A target density among crystals of three elements

Using VASP and optB86b-vdW, the density of 10 crystals of three elements is calculated one candidate at a time until a value of 7.777 g/cm³ within 0.400 g/cm³ is found. Known values of mean atomic mass for all candidates are given in the following table.

| candidate | structure | mean atomic mass (u) |
|---|---|---|
| BaNi2As2 | I4/mmm | 80.9 |
| InAlN2 | P3m1 | 42.5 |
| Pd3IrSi4 | Pm | 78.0 |
| YZrPt4 | F-43m | 160.1 |
| Ca2ZnO3 | P-6m2 | 32.3 |
| ZnGeP2 | P-4m2 | 50.0 |
| YPt6B2 | P6/mmm | 142.3 |
| Pt3IrSi4 | Pm | 111.2 |
| Li2InIr | F-43m | 80.2 |
| Zr4CN3 | C2/m | 52.4 |

A trend is known from earlier results for crystals of three elements: a higher mean atomic mass mostly goes with a higher density. It is applied here to guide the choice.

1. A value of 14.750 g/cm³ is calculated for the first candidate, YZrPt4.
2. A lower mean atomic mass is sought because the last value is too high. The candidate BaNi2As2 (80.9 u) is taken and gives 6.794 g/cm³.
3. With the result too low, Pt3IrSi4 is calculated next, as its mean atomic mass of 111.2 u is higher. The value obtained is 12.335 g/cm³.

No crystal was found. The mean atomic mass sought was narrowed to the range from 80.9 u to 111.2 u by the results and the guiding rule, and no untried candidate falls within it. The closest value, 6.794 g/cm³, was recorded for BaNi2As2.